There are 13 crystals of four elements to choose from. We want one with a band gap of 2.2 eV, give or take 0.1 eV. Each candidate is calculated in turn with r2SCAN in GPAW. Earlier calculations give the formation energy of each candidate. The table lists them.

| candidate | structure | formation energy (eV/atom) |
|---|---|---|
| VMnAlB2 | C2/m | -0.49 |
| Li2ZnSnS4 | I-4 | -1.07 |
| YScAlN3 | Cm | -1.67 |
| ZrHfTiS6 | P3m1 | -1.36 |
| AlGaBi2Sb4 | I-42m | 0.09 |
| HfTi2SiC4 | P3m1 | -0.32 |
| BaCaFeH6 | F-43m | -0.51 |
| Ni2PtRuSi4 | Pm | -0.55 |
| BaCaRu2O6 | I-42m | -1.97 |
| Sr3HfSn2O9 | Cmmm | -2.85 |
| Sc2HfGeO7 | Cm | -3.21 |
| CsRbPt3S4 | Cmmm | -0.89 |
| Al8Sb3P2N3 | P3m1 | -0.34 |

For crystals of four elements, earlier results point one way. When the formation energy is higher, the band gap is mostly smaller. That helps decide which candidate to try. For Ni2PtRuSi4, the first candidate, the band gap is 0.0 eV. To bring the value up, we need a lower formation energy. BaCaRu2O6 has -1.97 eV/atom and gives 0.0 eV. The result is below the target. We turn to a crystal with a lower formation energy: Sc2HfGeO7, at -3.21 eV/atom. Its result is 5.0 eV. Fitting a straight line to the last two results gives a formation energy of about -2.52 eV/atom. So Sr3HfSn2O9 is next, at -2.85 eV/atom. Its result is 3.4 eV. The search ends here without a match. Going by the results so far and the rule behind the search, the wanted crystal should have a formation energy between -2.85 eV/atom and -1.97 eV/atom. None of the untried candidates falls in that range. The closest result came from Sr3HfSn2O9, at 3.4 eV.